The task is to find, among 13 crystals that contain iron, a crystal with a density of 12.518 g/cm³ within 0.300 g/cm³. We calculate one candidate after another with LDA, using VASP 6.6.1. For every candidate, the mean atomic mass is already known. The table shows these values.

```
candidate	structure	mean atomic mass (u)
FeCoIrSi	F-43m	83.8
Fe4Si3Ge	R3	47.5
ScFe2BiO6	R3	46.2
Ba2GaFeO4F2	I4/mmm	50.2
BaLaFe2O6	Fm-3m	48.4
FeSiAs	half-Heusler	53.0
Fe3Ni3Au2	P2/m	92.2
Lu2Fe3NiB4C2	C222	53.6
Fe2Co2Pt	I4mm	84.9
Cr3Fe2	C2/m	53.5
AlFe	CsCl type	41.4
MnFePt	P3m1	102.0
FeNi3Pt4	P-4m2	126.5
```

For crystals that contain iron, earlier results link a higher mean atomic mass to a higher density in most cases, and this guides the choice.

1. The first candidate is Cr3Fe2, and its density is 8.418 g/cm³.
2. To raise the result, we look for a crystal with a higher mean atomic mass. Fe2Co2Pt, at 84.9 u, gives 12.338 g/cm³.

This matches 12.518 g/cm³ within the tolerance, so the search ends here after two runs.